**A search among point defects in crystals that contain tantalum for a chosen defect formation energy**

We look among 15 point defects in crystals that contain tantalum for one with a defect formation energy of 0.824 eV, within 0.200 eV. The defect formation energy is calculated with PBEsol in VASP, one candidate after another.

Earlier calculations provide the maximum shift of a host atom of every candidate. These values are collected in the following table.

| candidate | crystal structure | defect | max. shift of a host atom (Å) |
|---|---|---|---|
| Ta2C | CdI2 type | B interstitial, cell of 28 atoms | 0.123 |
| TaNbO5 | Pm | O vacancy (site 5 of 5), cell of 27 atoms | 0.350 |
| Ta2NbSbO10 | Cm | O vacancy (site 1 of 8), cell of 27 atoms | 0.443 |
| TaAl | P4/mmm | Al-on-Ta antisite, cell of 32 atoms | 0.065 |
| Ta2Cu3Ag | P3m1 | Ag-on-Ta antisite (next to 6 Cu and 6 Ta), cell of 24 atoms | 0.070 |
| TaW3 | Fm-3m | W vacancy (next to 4 Ta and 4 W), cell of 31 atoms | 0.099 |
| Ta2W2MoN5 | P3m1 | Ta vacancy (site 1 of 2), cell of 39 atoms | 0.100 |
| ScTaZnRe | F-43m | Sc-on-Re antisite, cell of 32 atoms | 0.136 |
| HfTaNbC3 | P3m1 | H interstitial, cell of 25 atoms | 0.142 |
| Ti3TaSi8 | Cm | C interstitial, cell of 25 atoms | 0.259 |
| TiTa3Si8 | C222 | H interstitial, cell of 25 atoms | 0.167 |
| TaNbC2 | P-6m2 | Ta-on-Nb antisite, cell of 32 atoms | 0.012 |
| Ti2TaAl5 | P4/mmm | Ta-on-Ti antisite (next to 12 Al), cell of 32 atoms | 0.036 |
| TiTaNb2C2 | P3m1 | Ti vacancy, cell of 23 atoms | 0.080 |
| Ta2CoNiSi2 | R3m | Co-on-Ni antisite, cell of 24 atoms | 0.023 |

To guide the choice, we rely on earlier results for point defects in crystals that contain tantalum: in these, a larger maximum shift of a host atom is mostly found together with a higher defect formation energy.

We begin with the H interstitial in HfTaNbC3, whose defect formation energy comes out at 1.399 eV. Since the value is too high, we choose the Ta vacancy in Ta2W2MoN5, which has a smaller maximum shift of a host atom of 0.100 Å. The calculation yields 0.847 eV. This value lies within the tolerance of the target, so this crystal is the one we were looking for.